## Matching a target minimum direct gap among crystals that contain sodium

Target: a minimum direct gap of 4.920 eV, within 0.300 eV. Candidates: 8 crystals that contain sodium. Method: mBJ in VASP 6.6.1, one calculation per candidate. Before these calculations, the crystal structures were relaxed with r2SCAN.

Each candidate's mean atomic mass is already available. Here they are.

```
candidate,structure,mean atomic mass (u)
Cs2NaAlF6,Fm-3m,43
NaLaHf2O6,I-42m,61
NaCdAgSiS4,I-4,50
Rb2NaAlF6,Fm-3m,33
K2NaAlF6,Fm-3m,24
Na2CO3,P6_3/mmc,18
NaLiY2S4,Cm,42
NaLiSb2Se4,Pmm2,74
```

Earlier results for crystals that contain sodium show that those with a higher mean atomic mass mostly have a smaller minimum direct gap, which helps guide the choice.

For the first candidate, NaLiSb2Se4, the calculated minimum direct gap is 0.506 eV.

Since the value falls short, we turn to NaCdAgSiS4, with a lower mean atomic mass of 50 u. The result is 3.096 eV.

By a straight line through the two latest points, the target corresponds to a mean atomic mass of about 33 u. We pick Rb2NaAlF6, at 33 u, and get 10.836 eV.

A straight line through the last two results puts the target at a mean atomic mass of about 46 u. Of the crystals left, Cs2NaAlF6 comes nearest, at 43 u, and gives 10.342 eV.

The search ends without a match. Based on the results so far and the rule guiding the search, the wanted crystal should have a mean atomic mass between 43 u and 50 u, but none of the untried candidates falls in that range. The closest result was NaCdAgSiS4's, at 3.096 eV. This took four runs in total.